**Matching a required Debye temperature among crystals that contain magnesium**

The search covers 8 crystals that contain magnesium for a Debye temperature of 486.2 K ± 7.0 K. Each candidate is calculated separately with vdW-DF-C09 in SIESTA.

Earlier calculations give the mean nearest-neighbour distance for each candidate:

```
candidate          mean nearest-neighbour distance (Å)
LiMg2Zn (Heusler)                                2.841
MgAg (CsCl type)                                 2.847
MgScAg2 (Heusler)                                2.883
Mg3P2 (P-3m1)                                    2.602
MgGeN2 (R-3m)                                    2.103
CsKMg2F6 (Fm-3m)                                 2.227
LiMg2Ga (Heusler)                                2.881
LiMg2Ag (Heusler)                                2.863
```

The choice is guided by earlier results for crystals that contain magnesium: where the mean nearest-neighbour distance is larger, the Debye temperature is mostly lower. Starting with LiMg2Ag, the calculated Debye temperature is 349.5 K. To raise the value, Mg3P2 (mean nearest-neighbour distance 2.602 Å, so smaller) is tried: 459.6 K. CsKMg2F6 follows, chosen for its smaller mean nearest-neighbour distance of 2.227 Å. Result: 490.6 K. This is close enough to 486.2 K. The crystal sought has been found after three runs.